The question for Ge (diamond) is at which pressure its lattice parameter a reaches 5.637 Å, within 0.004 Å. We answer it with SCAN calculations in VASP 6.6.1. The settings available for runs are 0, 1, 2 and 4 GPa, and only those.

The first run, at 0 GPa, gives 5.662 Å.

So far the result is too high. We know that pressure usually shortens the lattice parameters, so that points to 2 GPa as the next setting. It gives 5.617 Å.

A straight line through the last two runs reaches the target at about 1.1 GPa. The nearest available setting is 1 GPa, which gives 5.639 Å.

Good enough: it is inside the tolerance band around 5.637 Å, so no further runs are needed.

The table below lists every run from this memo in the order it was carried out.

```
pressure (GPa)  a (Å)
0               5.662
2               5.617
1               5.639
```